Which of 11 crystals that contain lithium has a maximum zone-centre phonon frequency without LO shift of 279 cm⁻¹, within 20 cm⁻¹? Calculations with PET-MAD-S 1.6 in UPET, one candidate at a time, can find out.

Previous calculations supply the volume per atom for all of the candidates, collected here.

```
candidate   structure  volume per atom (Å³)
Li4AsH         I4_1/a                 15.25
LiBeBi       P6_3/mmc                 20.92
LiAg3Br4         C2/m                 23.42
Li5As             R32                 16.47
RbLiNb2Se6        R32                 24.88
Li2CuSb       Heusler                 15.73
Li4CuAsF3      P6/mmm                 12.73
Li5GaTeN2      P4/mmm                 15.99
Li3Al2Bi2        C2/m                 23.62
Li2CuSn         F-43m                 15.24
CsLiNb2Se6        R32                 25.41
```

Earlier results for crystals that contain lithium show that those with a larger volume per atom mostly have a lower maximum zone-centre phonon frequency without LO shift, which helps guide the choice.

The search starts with LiBeBi, which gives 491 cm⁻¹. Above the target, then. Next in line is RbLiNb2Se6, chosen for its larger volume per atom of 24.88 Å³, and it gives 268 cm⁻¹. This is the crystal the search was looking for, found after two runs.